To find the biaxial strain in its plane that gives WMoTe4 (single layer) a mean nearest-neighbour distance of 2.738 Å (within 0.001 Å), I ran UPET with PET-OMat-S at several settings. Keep in mind that the settings are limited to -1.6, -0.8, 0, +0.8 and +1.6 %.

I began with a run at 0 %. It came out at 2.736 Å. The value so far is too low. We know that stretching a crystal usually moves its atoms apart. So I tried +1.6 % next. It gives 2.747 Å.

The target sits between what 0 % and +1.6 % gave. A run at +0.8 %, between them, gave 2.742 Å. Neither 0 % nor +0.8 % is within the tolerance, though 2.738 Å lies between their results. They are neighbours, so nothing is left to try. The nearer one is 0 %, at 2.736 Å. A linear estimate gives about +0.27 %.

Below is each run I described, in the same order.

| strain (%) | mean nearest-neighbour distance (Å) |
|---|---|
| 0 | 2.736 |
| 1.6 | 2.747 |
| 0.8 | 2.742 |